Dependence of the volume per atom of TaCo4Ni2Mo (Amm2) on biaxial strain in the (010) plane

This section finds, by PET-OMat-S calculations in UPET, the biaxial strain in the (010) plane at which the volume per atom of TaCo4Ni2Mo (Amm2) comes within 0.02 Å³ of 11.71 Å³. Calculations are available only at -0.8, 0, +0.8 and +1.6 %.

The search begins at +1.6 % with a result of 12.07 Å³. It is known that stretching a crystal usually gives it more volume. As the value so far is too high, the search continued with +0.8 %. The result was 11.95 Å³. A straight line through the last two results puts the target near -0.80 %. At -0.8 %, the nearest setting available, the value is 11.71 Å³. The deviation from the target 11.71 Å³ is within the tolerance, so the search stops here.